For InP (zinc blende) I looked for the thickness of a film with (110) faces that gives an electron affinity of 4.067 eV, accepting a deviation of up to 0.030 eV. The calculations were done with vdW-DF2 in SIESTA. All structures used here had already been relaxed with PBEsol. For this check, calculations are possible at 4.2, 8.3, 12.5 and 16.6 Å only, and I cannot add intermediate settings.

Starting point: 16.6 Å, with a result of 4.323 eV. The first run was at the end of the setting range, and its value was too high. With only one direction left, I moved to 12.5 Å, which gave 4.233 eV.

The direction was right, but the step was too short. The next run is at 8.3 Å, with 4.073 eV. This value is acceptable, and I stopped the search.